For BaCaNb2O6 (P4/mmm), we want the biaxial strain in the (001) plane at which its density equals 5.608 g/cm³ within 0.010 g/cm³. Runs with PET-OMat-S in UPET 0.3.1 settle this. Only the settings -3, -2, -1 and 0 % were available for the calculations.

We start at 0 %, which gives 5.533 g/cm³. The value so far is too low. Since stretching a crystal usually lowers its density, the next setting should lie on the side that corrects this, so we try -1 %, which gives 5.612 g/cm³. With this result inside the tolerance, we can stop the search. From interpolation between the runs, exactly 5.608 g/cm³ corresponds to roughly -0.95 %.